This section concerns the biaxial strain in the (0001) plane needed for the volume per atom of CsRbMg2Cl6 (P-6m2) to reach 28.2 Å³, within a tolerance of 0.1 Å³. I ran MACE-MPA-0 calculations in MACE 0.3.16 at successive settings. Calculations can be carried out only at the following settings: -3, -2, -1 and 0 %.

I began at 0 % and obtained 29.2 Å³.

It is known that stretching a crystal usually gives it more volume. As my value so far was too high, I moved to −2 %, where the calculation gave 28.2 Å³. This lies within the tolerance around the target of 28.2 Å³, so I ended the search after two runs.